Here the biaxial strain in the (001) plane is varied until the density of Rb2MnF4 (I4/mmm) comes to 4.15 g/cm³, allowing 0.01 g/cm³ either way. Each run is a PBEsol calculation in VASP 6.6.1. Only the following settings can be run: -0.75, 0, +0.75 and +1.5 %.

A first run at 0 % comes out at 4.11 g/cm³.

The value so far is too low. Since stretching a crystal usually lowers its density, the next setting to try is -0.75 %, which gives 4.15 g/cm³. That falls within the tolerance around the target, which ends the search.